A search by band gap among crystals of four elements

Calculations with PBEsol in CP2K, one candidate at a time, should find which of 14 crystals of four elements has a band gap of 0.41 eV within 0.10 eV.

The following table collects the formation energy of the candidates, as earlier calculations give it.

```
candidate	formation energy (eV/atom)
GaSbAsP (R3m)	0.0388
Ti2PbCN2 (P3m1)	-0.6285
ScAl2GaN4 (Cm)	-1.2669
YSc2AlN4 (P2/m)	-1.7417
Li2TaNbSe6 (R3)	-0.7350
Zr3Co3SiGe2 (P-6)	-0.6956
MgAl4HgO8 (F-43m)	-2.5700
AlGa3In6P10 (C2)	-0.2903
LiMgHBr2 (P2/m)	-1.0981
Ga6SbAsP4 (Pm)	-0.2828
TaNbCo5Ru (Pmm2)	-0.1709
GeSnTeSe (R3m)	-0.2882
SrYGaO4 (I4mm)	-2.7762
ZrTiSiGe (Pmmm)	-0.5619
```

Earlier results for crystals of four elements show that those with a higher formation energy mostly have a smaller band gap, and this guides the choice of the next candidate.

Starting with LiMgHBr2, we find a band gap of 3.52 eV. This is too high, so the next candidate has a higher formation energy: GaSbAsP, with 0.0388 eV/atom. It gives 0.00 eV. A straight line through the last two results puts the target at a formation energy of about -0.0936 eV/atom. Among the crystals left, TaNbCo5Ru comes nearest with -0.1709 eV/atom, and it gives 0.00 eV. Too low, so we pick a crystal with a lower formation energy, namely GeSnTeSe at -0.2882 eV/atom. It yields 0.19 eV. Since the value is too low, we choose ZrTiSiGe, with a lower formation energy of -0.5619 eV/atom. The calculation gives 0.00 eV. The value for ZrTiSiGe moves the wrong way. Clearly the formation energy is not all that counts. A lower formation energy should raise the value, so we try Li2TaNbSe6 (-0.7350 eV/atom) and find 0.44 eV. That matches the target of 0.41 eV, and the search stops after six runs.